### Controlling the transverse strain of Mn2CuIr (Pmmm) with the strain along [100] under uniaxial stress: a worked exercise

Problem: at which strain along [100] under uniaxial stress does the transverse strain of Mn2CuIr (Pmmm) reach 0.44 %, within 0.04 %? We answer this with calculations using PET-OMat-S in UPET. The allowed settings are -2.4, -1.2, +1.2 and +2.4 %, and no others.

Start with a run at -1.2 %. This gives 0.21 %. The value so far is too low. We know that a crystal that is stretched in one direction usually shrinks across it. This tells us which side to search. The next setting is -2.4 %, and it gives 0.43 %. That completes the search. The answer is -2.4 %, with a value of 0.43 %, after two runs.